For Ta2Al3C4 (P6_3/mmc), we look for the pressure at which the change in volume per atom comes to -3.06 %, within 0.10 %. Each run is a calculation with r2SCAN in VASP. Calculations are available only at the following settings: 2.5, 5, 7.5 and 10 GPa.

We start at 2.5 GPa and obtain -1.08 %. Since the first run already sat at one end of the range of settings and its value was too high, the remaining candidates all lie on one side of it. Of these, 7.5 GPa comes next, and it gives -3.06 %. The result lies within the tolerance, so no further runs are needed.